Question: for which share of Mg replaced by Cd is the lattice parameter a of MgTe (R3m) equal to 7.9164 Å, within 0.0020 Å? I settle it with calculations at the PBEsol level in the unnamed plane-wave code. The settings available to me are 0, 16.7, 66.7, 83.3 and 100 %, and nothing in between.

My first calculation is at 16.7 %, and the result is 7.8982 Å.

This is too low, and one run does not tell me which way to go, so I try 83.3 %. It gives 7.9276 Å.

From the last two points, a straight line gives roughly 58 %. The closest setting I can use is 66.7 %, and it gives 7.9164 Å.

With this I have met the target of 7.9164 Å after three runs.